At which strain along [010] under uniaxial stress does the volume per atom of HfMoN2 (Pnnm) come to 10.714 Å³, within 0.004 Å³? The following runs with PET-OMAD-S in UPET 0.3.1 settle this. Calculations are available only at the following settings: -1, -0.5, 0, +0.5 and +1 %.

We start at -0.5 % and obtain 10.737 Å³.

So far the result is too high, and stretching a crystal usually gives it more volume. The search therefore moves to -1 %, on the side that corrects this, and obtains 10.716 Å³.

With that, the target is reached within the tolerance and the workflow stops.